Calculations with PBE, performed in VASP, were used to establish at which strain along [010] under uniaxial stress the volume per atom of MgH2SeO5 (C2/c) came to 11.18 Å³ within a tolerance of 0.01 Å³. Runs were possible only at the following settings: -3, -1.5, 0, +1.5 and +3 %.

The search began at 0 %, where the result was 11.25 Å³.

The current value was too high, and because stretching a crystal usually gives it more volume, the search turned to the side this implied. At −1.5 % the result was 11.19 Å³. As this was within the tolerance, the search stopped at that point.